Using PBE in Quantum ESPRESSO 7.5, the effective hole mass is calculated for candidates from 10 crystals that contain tin in turn until one lies within 0.060 mₑ of 0.340 mₑ.

Earlier calculations provide the band gap of all candidates. They are collected in the table below.

| candidate | band gap (eV) |
|---|---|
| HfSn2Pb3O9 (P4/mmm) | 1.68 |
| Mg2TiSnO6 (P4/mmm) | 0.97 |
| MgZn3Ge2Sn2N8 (P1) | 0.99 |
| CsSnI3 (P4/mbm) | 0.63 |
| SnPbB2O6 (R-3) | 3.14 |
| ZnSn3Te3Se (R3m) | 0.33 |
| Si6GeSnO16 (C2/m) | 3.15 |
| SnSe2 (I-42d) | 1.26 |
| Ge3SnO8 (Pmmm) | 0.77 |
| Ge6SnTe6Se (Cm) | 0.43 |

Among crystals that contain tin, a larger band gap has mostly gone with a larger effective hole mass in earlier results. The choice of candidates follows this trend.

CsSnI3 is calculated first and gives 0.094 mₑ. To bring the value up, MgZn3Ge2Sn2N8 is calculated next, with a larger band gap of 0.99 eV. It yields 0.371 mₑ. This crystal meets the target, which ends the search.